## Selecting among crystals that contain magnesium by their effective hole masses

The aim is to find, among 12 crystals that contain magnesium, one with an effective hole mass of 0.44 mₑ to within 0.04 mₑ. I compute the effective hole mass for one candidate at a time using PBE in Quantum ESPRESSO. For each candidate, earlier calculations provide the band gap, which I list below.

| candidate | structure | band gap (eV) |
|---|---|---|
| MgZnPbS3 | Imm2 | 0.70 |
| MgZnCd2O4 | Cm | 0.56 |
| MgZnSeS | Pmm2 | 1.97 |
| Mg4ZnO5 | C2/m | 3.33 |
| CaMgTeSe | R3m | 1.87 |
| MgZn3S4 | Cm | 2.26 |
| MgZn3Cd2O6 | C222 | 0.55 |
| Mg2ScNbO6 | P4/mmm | 1.01 |
| Mg2Zn5CdTe8 | R3m | 0.92 |
| MgZn3Se4 | P-43m | 1.43 |
| MgZn3CdO5 | Cm | 0.76 |
| Mg5Se2S3 | R3m | 2.68 |

For crystals that contain magnesium, earlier results indicate that the effective hole mass is mostly larger where the band gap is larger. This guides my choice. A first calculation for MgZn3S4 yields 0.52 mₑ. Since the value is too high, the next candidate should have a smaller band gap. I take MgZnSeS (1.97 eV), which yields 0.44 mₑ. I therefore take this crystal as the one I was looking for, since its result meets the target within the tolerance. In total I made two runs.